# Finding the strain along [100] under uniaxial stress that gives PdRuSiGe (P2_1) a chosen transverse strain

The question here is at which strain along [100] under uniaxial stress the transverse strain of PdRuSiGe (P2_1) reaches 0.4 %, within 0.1 %. I answered it with r2SCAN calculations in VASP. Results can be computed for -1.5, -0.75, +0.75 and +1.5 %, but not for any other setting.

I started at +0.75 %. This gives -0.3 %.

So far the result is too low. Since a crystal that is stretched in one direction usually shrinks across it, the next setting should be -0.75 %. The run with -0.75 % gives 0.4 %. This value is close enough to 0.4 %. No further runs are needed.